Setting the maximum zone-centre vibration frequency of HfO2 (Pca2_1) through the choice of share of Hf replaced by Zr

At which share of Hf replaced by Zr does the maximum zone-centre vibration frequency of HfO2 (Pca2_1) come to 724.0 cm⁻¹, within 0.9 cm⁻¹? This is determined with r2SCAN in the unnamed code. Calculations are available only at 0, 25, 50, 75 and 100 %.

Starting at 25 %, the result is 737.4 cm⁻¹.
The value is too high. Since a single run gives no direction, a second run follows at 50 %, giving 733.6 cm⁻¹.
The last step went the right way but not far enough, so the next run is at 75 %, further on. It gives 728.6 cm⁻¹.
A straight line through the last two runs reaches the target at about 98 %. The nearest available setting, 100 %, gives 723.8 cm⁻¹.
The target of 724.0 cm⁻¹ is thus met within tolerance, after four runs.

All runs described above are listed below in the order in which they were performed.

\begin{tabular}{lr}
\hline
share replaced (\%) & max. vibration at Γ (cm⁻¹) \\
\hline
25 & 737.4 \\
50 & 733.6 \\
75 & 728.6 \\
100 & 723.8 \\
\hline
\end{tabular}